## Picking a crystal from crystals that contain yttrium to match a set effective hole mass

The task is to pick from 13 crystals that contain yttrium one whose effective hole mass is 0.45 mₑ, to within 0.05 mₑ. I run r2SCAN calculations in VASP for one candidate after another. The table below shows the band gap for every candidate, taken from earlier calculations.

```
candidate,structure,band gap (eV)
Y2ScAl8InN12,Cm,3.26
Y5Sc3In4N12,I-4m2,0.90
NaCaYCu2S4,P-42m,1.61
YAl5N6,P2/m,2.39
YGa2BN4,P3m1,2.06
LaYO3,R-3c,4.93
YAlInN3,Imm2,1.85
KYHf2O6,Amm2,4.55
La2YAlO6,P2_1,4.63
NaLiY2Te4,Cm,1.19
YSc2AlInN5,Imm2,1.20
Y2MgTe4,P-6m2,1.33
YScGaN3,Pm,1.41
```

I choose using a trend from earlier results for crystals that contain yttrium: where the band gap is larger, the effective hole mass is mostly larger as well.

For NaLiY2Te4, my first candidate, I obtain 0.33 mₑ.

The value is too low, so the next candidate is NaCaYCu2S4, with a larger band gap of 1.61 eV. It yields 1.61 mₑ.

A linear estimate from the last two results gives a band gap of about 1.23 eV. The closest remaining candidate is YSc2AlInN5 (1.20 eV), which yields 0.46 mₑ.

This crystal is the answer, and I need no further candidates.